### Transverse strain of FeNi (P4/mmm) as a function of strain along [001] under uniaxial stress

This entry determines the strain along [001] under uniaxial stress at which the transverse strain of FeNi (P4/mmm) reaches 1.0 %, within 0.1 %, using PET-OMat-S calculations in UPET 0.3.1. Calculations are available only at the following settings: -2.4, -1.2, +1.2 and +2.4 %.

A first calculation at +2.4 % returns -0.9 %. At this point the value is too low. From physics, a crystal that is stretched in one direction usually shrinks across it, so -1.2 % comes next, with a result of 0.5 %.

Drawing a straight line through the two latest results puts the target near -2.5 %. At -2.4 %, the nearest setting, the result is 1.0 %. That result meets the target of 1.0 % within the tolerance, so no further runs are needed.